At which thickness of a film with (11-20) faces does the work function of NbN (WC type) come to 4.106 eV, within 0.010 eV? Calculations with LDA in GPAW 26.7.0 give the answer. The crystal structures were relaxed beforehand with a different method, PBE. Results can be looked up for the settings 4.4, 5.9, 7.4 and 8.9 Å, but not for any intermediate setting.

We start at 8.9 Å, which gives 4.338 eV. With the first run at the edge of the range and its value too high, there is just one direction left. We continue with 5.9 Å and obtain 4.290 eV. Right direction, not far enough. The next run is at 4.4 Å, which gives 4.105 eV. With this result the target of 4.106 eV is met, and the search ends.